Search for a target shear modulus among crystals that contain chlorine

The aim is to find which of 11 crystals that contain chlorine has a shear modulus of 8.6 GPa, within 0.7 GPa. The shear modulus is calculated for one candidate at a time with PET-OMat-S in UPET 0.3.1.

From earlier calculations, the volume per atom of each candidate is known. The values are given in the following table.

| candidate | structure | volume per atom (Å³) |
|---|---|---|
| Cs2NiBrCl5 | I4mm | 32.2 |
| SrCdPCl | Pmm2 | 27.2 |
| Na3AuCl4 | I4/mmm | 22.7 |
| CsGeBr2Cl | Cm | 37.2 |
| CsGeI2Cl | Pmmm | 39.3 |
| CaCdPCl | Pmm2 | 24.3 |
| K3Cd2Cl7 | I4/mmm | 30.2 |
| NiAgAsCl | R3m | 18.5 |
| Li6VBr4Cl4 | I4/mmm | 20.5 |
| Au4N3Cl3 | C2 | 19.9 |
| Sc2Mn2N3Cl3 | P-6m2 | 16.3 |

Among crystals that contain chlorine, a larger volume per atom has mostly gone together with a lower shear modulus in earlier results, and the choice was made accordingly.

The first calculation is for Li6VBr4Cl4 and gives 15.5 GPa.

Because the result is too high, K3Cd2Cl7 is calculated next, as its volume per atom of 30.2 Å³ is larger. It gives 9.1 GPa.

With this result the search is complete: this crystal is the one required.